We want the pressure at which the lattice parameter a of ZrCo6Si3Ge3 (P-6m2) comes to 4.9288 Å, give or take 0.0030 Å, and we are finding it with r2SCAN in VASP 6.6.1. For now, the set of settings we can run is limited to 0, 1.5, 3 and 6 GPa.

Starting from 0 GPa, we get 4.9441 Å. So far the result is too high. Since pressure usually shortens the lattice parameters, we moved to 3 GPa next, and that gave 4.9160 Å. A straight line through the last two runs reaches the target at about 1.6 GPa. The nearest setting we can use is 1.5 GPa, which gives 4.9298 Å. This is close enough to the target of 4.9288 Å, and we stop after three runs.